## Screening crystals of three elements for a target maximum zone-centre phonon frequency without LO shift

Task: find which of 12 crystals of three elements has a maximum zone-centre phonon frequency without LO shift of 369.4 cm⁻¹, within 20.0 cm⁻¹. Maximum zone-centre phonon frequency without LO shift is calculated one candidate at a time with PET-OMAD-S in UPET 0.3.1.

Earlier calculations provide the following bulk moduli for the candidates.

| candidate | structure | bulk modulus (GPa) |
|---|---|---|
| ZrNi2Si2 | I4/mmm | 167.6 |
| Si8Ge3C | Cm | 82.6 |
| CaTl2Sn | P4/mmm | 40.8 |
| Zr3CN | R3c | 151.1 |
| Bi8Se3S | P3m1 | 45.9 |
| Ga3AlN4 | P3m1 | 187.0 |
| Zn6As3P | R-3m | 71.7 |
| GaBO3 | R-3c | 197.2 |
| Mg4PI5 | P-62m | 23.6 |
| FeSeS | Pmn2_1 | 145.0 |
| AlGa4N5 | R3m | 183.2 |
| TaNb2P3 | I4/mmm | 172.7 |

For crystals of three elements, earlier results link a higher bulk modulus to a higher maximum zone-centre phonon frequency without LO shift in most cases. This trend guides which candidate comes next.

1. Zr3CN is calculated first and gives 574.9 cm⁻¹.
2. The result is above target. Next is Si8Ge3C, with a lower bulk modulus of 82.6 GPa, giving 636.2 cm⁻¹.
3. The rule of thumb fails for Si8Ge3C: its result is further from the target. Factors besides bulk modulus play a part. To bring the value down, Mg4PI5 (bulk modulus 23.6 GPa, so lower) is tried: 381.9 cm⁻¹.

With this result inside the tolerance, this crystal is the answer. The search ends.